A minimum direct gap of 3.661 eV, to within 0.100 eV, is wanted from among 12 crystals of space group Imm2. The minimum direct gap is worked out in VASP 6.6.1 with r2SCAN, one crystal at a time.

Each candidate has a known formation energy from earlier calculations. They are as follows.

| candidate | formation energy (eV/atom) |
|---|---|
| In2B3As5 | 0.05 |
| Ba3SrNi4O8 | −2.09 |
| HfSi2SnO8 | −2.75 |
| CsRbO2 | −1.16 |
| Si4GeSn | 0.07 |
| LaAl2BiO6 | −2.99 |
| In2B3P5 | −0.10 |
| In2B3N5 | −0.35 |
| AlIn2SbAs2 | −0.36 |
| In3SbP2 | −0.30 |
| SiC | 0.17 |
| Mg2CdWO6 | −2.19 |

In earlier results for crystals of space group Imm2, the minimum direct gap was mostly smaller where the formation energy was higher. This rule, limited to crystals of space group Imm2, informs the selection. First candidate: LaAl2BiO6. It gives 3.964 eV. Above the target, so the search moves to a higher formation energy. HfSi2SnO8, with −2.75 eV/atom, gives 3.728 eV. Having found the crystal that meets the target, the search stops after two runs.